The question here is which biaxial strain in the (111) plane gives BaTiO3 (cubic perovskite) a density of 6.29 g/cm³, within 0.02 g/cm³, and we settled it with rigid-ion Morse calculations in LAMMPS. Calculations are available only at -3, -2, -1 and 0 %, so the answer is limited to these settings.

The first run, at 0 %, gives 6.04 g/cm³.

Given that stretching a crystal usually lowers its density, a value that is too low points toward −1 %, and the run there gave 6.13 g/cm³.

From a straight line through the two latest points, the target should lie at about −2.8 %. The closest setting, −3 %, gives 6.33 g/cm³.

Since the results at −3 % and −1 % bracket the target, the next run was at −2 %, in between. It gives 6.23 g/cm³.

The search ends without a match. The settings −3 % and −2 % are neighbours, and the target of 6.29 g/cm³ falls between their results, yet both miss the tolerance. The closest result, 6.33 g/cm³, comes from −3 %. Interpolating linearly between the two suggests about −2.6 %.